Calculations with PBEsol in the unnamed plane-wave code were run one candidate at a time to find which of 11 crystals that contain niobium gives a transverse speed of sound of 5.58 km/s within 0.07 km/s.

The mean nearest-neighbour distance of each candidate was already known from earlier calculations and is listed below.

```
candidate,structure,mean nearest-neighbour distance (Å)
NbAlCuRh,P4mm,2.590
NbB2,P6/mmm,2.001
TaNbMo2,Heusler,2.767
NbAlRh2,P4/mmm,2.616
NbAlCoRh,P4mm,2.531
Nb2V2Si4As3P,I4mm,2.528
Hf2NbMo3N6,P-62m,2.185
NbCuRhRu,P4mm,2.611
Ta6Nb,R-3,2.828
TiTa2NbN4,Pmm2,2.191
TiNbAsC,P4/mmm,2.377
```

The choice was guided by earlier results for crystals that contain niobium, among which a larger mean nearest-neighbour distance mostly went with a lower transverse speed of sound.

The initial candidate, Ta6Nb, yielded a transverse speed of sound of 2.03 km/s. With the result too low, the search moved to a smaller mean nearest-neighbour distance: NbB2 (2.001 Å), which gave 5.61 km/s. The result met the target of 5.58 km/s within the tolerance, so this was the crystal being sought.